Aim: a crystal among 13 crystals that contain nickel with a shear modulus of 57.31 GPa, within 1.00 GPa. Method: EAM in LAMMPS, one candidate at a time. Before starting, I collect the known volume per atom of each candidate from earlier calculations in a table.

```
candidate,volume per atom (Å³)
Co2Ni2Cu (R-3m),11.16
Co2NiPt (C2/m),11.73
Co3Ni2Pt3 (Pmm2),12.23
Ni3Au (R-3m),12.75
Fe3Ni2Pt (P3m1),11.48
FeNi4Pd2Pt (Pmm2),12.41
CoNiPdPt (P4mm),12.90
Fe4Ni2PdPt (Pmm2),12.09
FeCoNi2 (Cmmm),11.10
Co4NiCu (Cm),11.21
FeNi2Au (R-3m),12.92
Co3NiCu2 (Cm),11.31
Fe2Ni3Pd3 (Pm),12.74
```

Earlier results for crystals that contain nickel show that those with a larger volume per atom mostly have a lower shear modulus. I use this to guide the choice of the next candidate. The first candidate is Co2Ni2Cu, which gives 71.42 GPa. The value is above the target. I move to Fe4Ni2PdPt, whose volume per atom is larger (12.09 Å³), and obtain 47.26 GPa. Linear estimate from the last two results: the target at a volume per atom near 11.70 Å³. The closest remaining candidate is Co2NiPt, with 11.73 Å³, and it yields 57.21 GPa. This crystal is the one I was looking for, so the search ends here.